The band gap of V2ZnO6 (C2/m) as a function of biaxial strain in the (001) plane

Goal: a band gap of 2.29 eV for V2ZnO6 (C2/m), within 0.01 eV, by choice of biaxial strain in the (001) plane. The runs are done with optB88-vdW in CP2K. All structures had been relaxed beforehand with r2SCAN. Only the settings -2.4, -1.6, -0.8 and 0 % are available for runs.

We start at 0 % and obtain 2.19 eV. The first result, taken at an end of the range, was too low. This leaves only one direction open. Running with -1.6 % gives 2.29 eV. The value is close enough to the target, so the search ends after two runs.